The question here is which biaxial strain in the (010) plane gives NbVN2 (Pmma) a mean nearest-neighbour distance of 2.1493 Å, within 0.0009 Å. We calculate the mean nearest-neighbour distance with PBE, using VASP. For this question, the available settings are 0, +0.5, +1 and +1.5 %, and we cannot compute any values in between.

The first run, at 0 %, gives 2.1373 Å. The current value is too low, and stretching a crystal usually moves its atoms apart. The next setting is therefore +1 %. It returns 2.1498 Å. This lies within the tolerance of the target, so the search ends after two runs. By interpolation between the runs, the value of exactly 2.1493 Å corresponds to about +0.960 %.